The goal is the pressure that brings the minimum direct gap of Si3N4 (P6_3/m) to 4.51 eV, with a tolerance of 0.01 eV. The runs use PBE in VASP. For this question, the workflow performs runs at 0, 2, 4 and 8 GPa and at no intermediate setting.

Starting at 2 GPa, the calculation gives 4.48 eV. The first result falls short of the target, but one point does not fix the direction. A run at 0 GPa gives 4.45 eV.

A linear estimate from the last two runs puts the target near 4.0 GPa. We run at 4 GPa, the closest available setting, and obtain 4.51 eV. This value falls within the tolerance, and the search concludes.